The task is to find the pressure that brings the shortest interatomic distance of KCl (rock salt) to 3.05 Å. A deviation of up to 0.02 Å is accepted. We use PBEsol in the unnamed code. We can compute results at -2, 0, 0.3, 0.7, 1.5, 3, 5, 7.5 and 10 GPa, and at no other setting.

A first run at 0 GPa gives 3.12 Å. The value so far is too high. It is known that pressure usually brings the atoms closer together. The next run therefore used 0.3 GPa and gave 3.10 Å. By a linear estimate from the last two runs, the target lies near 1.05 GPa. The closest setting is 0.7 GPa. Its result is 3.09 Å.

A linear estimate from the last two runs points to about 2.30 GPa. We run the closest setting, 3 GPa, and get 3.00 Å. Drawing a straight line through the last two results gives about 1.72 GPa. The run at 1.5 GPa, the nearest setting, yields 3.05 Å. The value falls within the tolerance. The search took five runs in all.